Search for a target net spin moment per atom among crystals of space group P4/mmm that contain tellurium

This section looks for a net spin moment per atom of 1.1 μB, to within 0.1 μB, among 8 crystals of space group P4/mmm that contain tellurium. The net spin moment per atom of each candidate is computed separately with PBEsol in GPAW.

The following table gives each candidate with its mean nearest-neighbour distance, taken from earlier calculations.

| candidate | mean nearest-neighbour distance (Å) |
|---|---|
| MnGe3TeSe3 | 2.782 |
| Ba2FeTeO6 | 2.202 |
| TiMoTe4 | 2.884 |
| MgMn3Cd2Te6 | 2.894 |
| MnZnTe2 | 2.812 |
| MnCdTe2 | 2.919 |
| Ba3Fe2TeO5 | 2.315 |
| VTeF2 | 2.092 |

Earlier results for crystals of space group P4/mmm that contain tellurium show that those with a larger mean nearest-neighbour distance mostly have a larger net spin moment per atom. This trend guides the choice of candidates.

1. The search begins with Ba2FeTeO6. Its net spin moment per atom is 0.4 μB.
2. Below the target, the search moves to a larger mean nearest-neighbour distance and takes MnGe3TeSe3 (2.782 Å). This gives 0.6 μB.
3. The value is too low, so we turn to MnCdTe2, whose mean nearest-neighbour distance is larger at 2.919 Å. Its result is 1.2 μB.

This crystal satisfies the tolerance and is the one looked for, and the search concludes after three runs.